# Which of the crystals that contain fluorine meets a target band gap

Which of 15 crystals that contain fluorine has a band gap of 3.376 eV, within 0.300 eV? The band gap is calculated with PBE0 in VASP, one candidate at a time. The geometries used here were relaxed with PBE in an earlier step.

Each candidate's mean atomic mass is known in advance and listed below.

| candidate | structure | mean atomic mass (u) |
|---|---|---|
| NaMn7O7F | P3m1 | 33.7 |
| La2SbClF2 | P4mm | 78.8 |
| InHF2 | P4/mmm | 38.5 |
| MgF2 | Pa-3 | 20.8 |
| NaBiBr2F2 | P4mm | 71.6 |
| YF3 | ReO3 type | 36.5 |
| NaBiI2F2 | P4mm | 87.3 |
| ScF3 | ReO3 type | 25.5 |
| CsSbF6 | R-3 | 46.1 |
| CdF2 | fluorite | 50.1 |
| PbIF | P4/nmm | 117.7 |
| SrCaF4 | P4/mmm | 33.9 |
| RbBF4 | P4/mbm | 28.7 |
| InF3 | ReO3 type | 43.0 |
| K2NaScF6 | Fm-3m | 26.0 |

The choice draws on earlier results for crystals that contain fluorine: there, a higher mean atomic mass usually comes with a smaller band gap. The search starts with MgF2, which gives 9.774 eV. Too high, so the search moves to a higher mean atomic mass and takes La2SbClF2 (78.8 u), which yields 1.386 eV. A straight line through the last two results puts the target at a mean atomic mass of about 65.0 u. Of the remaining candidates, NaBiBr2F2 comes nearest, at 71.6 u, and gives 3.179 eV. This crystal fits the target, and no further candidates are needed.